Target: a density of 6.14 g/cm³ for AlGaIn2N4 (P3m1), within 0.01 g/cm³. Setting: strain along [0001] under uniaxial stress. Method: PET-MAD-S 1.6+D3(BJ) in UPET 0.3.1. Calculations are available only at -2.4, -1.2, 0, +1.2 and +2.4 %.

We start at 0 %. This gives 6.08 g/cm³. The current result is too low. It is known that stretching a crystal usually lowers its density. The search therefore moves to -2.4 %, which gives 6.15 g/cm³.

This is within the tolerance of the target, so the search stops. An interpolation between the runs places exactly 6.14 g/cm³ at about -2.06 %.